For Ti3Co2NiSi3 (Amm2), the biaxial strain in the (001) plane is varied until the density comes within 0.008 g/cm³ of 5.668 g/cm³. All runs use PBE in the unnamed plane-wave code. Runs are available only at 0, +0.75, +1.5 and +2.25 %.

At 0 %, the first result is 5.718 g/cm³.

The last result was too high. The choice of the next setting follows from the fact that stretching a crystal usually lowers its density. That setting is +1.5 %. It yields 5.612 g/cm³.

The next setting comes from a straight line through the last two runs, which gives about +0.71 %. The nearest available choice is +0.75 %. The run there gives 5.665 g/cm³.

The result meets the target within the tolerance. No further runs are needed.